Screening crystals of space group P-3m1 that contain nitrogen for a wanted minimum direct gap

Task: find which of 14 crystals of space group P-3m1 that contain nitrogen has a minimum direct gap of 0.75 eV within 0.07 eV, calculating the minimum direct gap with PBEsol in FLEUR for one candidate at a time. Structures: relaxed with PBE before these calculations. The table gives the known mean atomic mass for every candidate.

| candidate | mean atomic mass (u) |
|---|---|
| ScInN2 | 46.9 |
| ScInBN3 | 35.4 |
| Y2InN3 | 55.8 |
| GaIn2N3 | 56.9 |
| Ga2InN3 | 49.4 |
| YGa2N3 | 45.1 |
| ScGaInN3 | 45.3 |
| SrMg2N2 | 32.8 |
| Al2InN3 | 35.1 |
| ScAlInN3 | 38.1 |
| Mg2ZnN2 | 28.4 |
| YScInN3 | 48.5 |
| YAl2N3 | 30.8 |
| CaMg2N2 | 23.3 |

Earlier results for crystals of space group P-3m1 that contain nitrogen show that those with a higher mean atomic mass mostly have a smaller minimum direct gap. This guides the choice.

For CaMg2N2, tried first, the minimum direct gap comes out at 1.97 eV.

Too high. Next is ScInN2, whose mean atomic mass is higher (46.9 u). Result: 1.09 eV.

By a straight line through the last two results, the target lies at a mean atomic mass of about 56.0 u, so Y2InN3 (55.8 u) is next: 0.89 eV.

Linear estimate from the last two results: mean atomic mass about 62.0 u. Closest remaining: GaIn2N3 at 56.9 u, result 0.33 eV.

The search closes without a find. Between 55.8 u and 56.9 u, where the results and the guiding rule put the mean atomic mass of the wanted crystal, there is no untried candidate. Of all results, the one for Y2InN3 came closest, at 0.89 eV.